The task is to find which of 16 crystals that contain hafnium has a band gap of 3.53 eV, within 0.20 eV. We shall calculate the band gap with SCAN+rVV10 in VASP, taking one candidate after another. Earlier calculations provide the following values of the formation energy for the candidates.

```
candidate,structure,formation energy (eV/atom)
Hf5NbC3,P31m,-0.7077
HfZnN2,P3m1,-1.2572
Zr2Hf2C3N,R-3m,-1.3617
CaHfN2,I4_1/amd,-1.7963
HfCdO3,R-3,-2.8669
HfSe2,Pca2_1,-1.2861
MgHfN2,I4_1/amd,-1.8003
MgHfN2,P3m1,-1.6840
Hf2CN4,P-3m1,-1.4007
HfZnN2,I4_1/amd,-1.1960
HfSe2,R-3m,-1.4639
HfCuN2,P3m1,-0.8388
MgHfO3,R-3,-3.5717
HfO2,Pca2_1,-3.9502
HfCdN2,P3m1,-1.0391
HfVF6,Fm-3m,-3.7379
```

A helpful pattern from earlier results on crystals that contain hafnium is that a higher formation energy usually comes with a smaller band gap. We follow it when choosing.

1. We start with HfCdN2, whose band gap comes out as 1.42 eV.
2. The result is below the target, so the next candidate should have a lower formation energy. We choose HfCdO3, with −2.8669 eV/atom, and get 3.50 eV.

This is close enough, so this crystal is our answer after two runs.